Matching a wanted band gap among crystals that contain oxygen

Can one of 13 crystals that contain oxygen reach a band gap of 3.186 eV? A match within 0.100 eV counts. We test candidates one after another with PBE, run in CP2K 2026.2.

Earlier calculations supply one number per candidate: its formation energy. The table gives these numbers.

\begin{tabular}{lr}
\hline
candidate & formation energy (eV/atom) \\
\hline
CaZn5O6 (P-4m2) & -1.6080 \\
HfTiGe2O8 (I-4) & -2.3539 \\
WMoO6 (Pmm2) & -2.0836 \\
Sr2ScNbO6 (I4/m) & -3.1312 \\
InAg3O2 (Pmma) & -0.1720 \\
Zr3HfO8 (Pm) & -3.4496 \\
CrW2O9 (Cmmm) & -1.8497 \\
BiSbO4 (Cmmm) & -0.9598 \\
GaAgO2 (I-42d) & -1.1386 \\
CaSb2O6 (Fm-3m) & -1.2463 \\
Ba3Zr2HfO9 (P-3m1) & -3.3426 \\
ScGaIn2O6 (R-3) & -2.0455 \\
NbSO (Cmmm) & -1.6269 \\
\hline
\end{tabular}

Among crystals that contain oxygen, a higher formation energy mostly goes with a smaller band gap, according to earlier results. The search uses this to pick the next candidate.

CrW2O9 comes first. It gives 0.000 eV. To bring the value up, we need a lower formation energy. Zr3HfO8 has -3.4496 eV/atom and gives 4.226 eV. Draw a straight line through the last two points. It reaches the target at a formation energy of roughly -3.0559 eV/atom. Sr2ScNbO6, at -3.1312 eV/atom, is the closest match left. It gives 2.905 eV. A linear estimate points to a formation energy near -3.1989 eV/atom. The nearest remaining candidate is Ba3Zr2HfO9, with -3.3426 eV/atom. Its result is 3.210 eV. That matches the target of 3.186 eV. The search ends here, after four runs.